### Screening crystals that contain arsenic for a target effective electron mass

The search looks among 13 crystals that contain arsenic for one with an effective electron mass of 2.82 mₑ, to within 0.01 mₑ. Candidates are calculated one after the other with TASK in VASP. The geometries come from an earlier relaxation with r2SCAN. The table below lists the minimum direct gap of every candidate, taken from earlier calculations.

```
candidate,structure,minimum direct gap (eV)
GaBAsP,Pmm2,0.93
AlGa4In3As8,Pm,0.84
AlGa3Sb2As2,Cmm2,1.00
AlIn2AsP2,P3m1,2.19
ZnSiSbAs,I2_12_12_1,1.19
Ag3AsS4,I-42m,1.28
CuSiAsS,R3m,1.15
K3AsS4,I-42m,3.26
AlGa5As2P4,P3m1,1.76
GaIn2As2P,I-4m2,1.08
Al2InAsP2,Cm,2.62
BSi2As,I-42d,0.45
B4AsP3,R3m,3.12
```

In earlier results for crystals that contain arsenic, minimum direct gap and effective electron mass have mostly risen together, a larger minimum direct gap going with a larger effective electron mass. This helps decide which candidate to try.

1. Starting with B4AsP3, the effective electron mass comes out at 0.29 mₑ.
2. Since the value is too low, the search turns to a larger minimum direct gap, choosing K3AsS4 (3.26 eV). It gives 2.82 mₑ.

This crystal is the one that was looked for, so the search ends after two runs.